Search among films with (11-20) faces for a set surface energy

We search 12 films with (11-20) faces for a surface energy of 1.43 J/m², allowing 0.05 J/m². The surface energy of each candidate is computed separately with PBEsol in VASP. For each candidate, the mean nearest-neighbour distance is known from earlier calculations and is shown below.

```
candidate       crystal structure    film  mean nearest-neighbour distance (Å)
MgZnTe2(11-20)                R3m   4.4 Å                                2.603
GaInAsN(11-20)               P3m1   3.7 Å                                2.030
GaInAsP(11-20)                R3m   8.1 Å                                2.429
MnPdTe2(11-20)              P-3m1   8.3 Å                                2.656
V2AlC(11-20)             P6_3/mmc   5.8 Å                                2.116
Pb2TeSe(11-20)               R-3m   6.7 Å                                3.028
ZnCuO2(11-20)                P3m1   4.8 Å                                1.863
Ag2IBr(11-20)                 R3m   4.5 Å                                2.620
AlCu(11-20)               WC type   6.9 Å                                2.474
Al2CS(11-20)                  R3m   8.5 Å                                1.958
MgSiO3(11-20)                 R3c   9.7 Å                                1.747
Ga2AsP(11-20)                 R3m  11.8 Å                                2.365
```

Among films with (11-20) faces, a larger mean nearest-neighbour distance has mostly gone with a lower surface energy in earlier results, and the search uses this as a guide.

The calculation for Pb2TeSe(11-20), the first candidate, yields a surface energy of 0.54 J/m². To raise the value, the next candidate has a smaller mean nearest-neighbour distance. This is MgZnTe2(11-20) at 2.603 Å, giving 0.29 J/m². MgZnTe2(11-20) did not follow the expected trend: its result lies further from the target. Other factors besides the mean nearest-neighbour distance matter, and the search continues. To raise the value, the next candidate has a smaller mean nearest-neighbour distance. This is GaInAsN(11-20) at 2.030 Å, giving 0.50 J/m². Since the value is below the target, we turn to MgSiO3(11-20), with a smaller mean nearest-neighbour distance of 1.747 Å. It returns 1.43 J/m². This is within the tolerance, so this crystal is the one sought.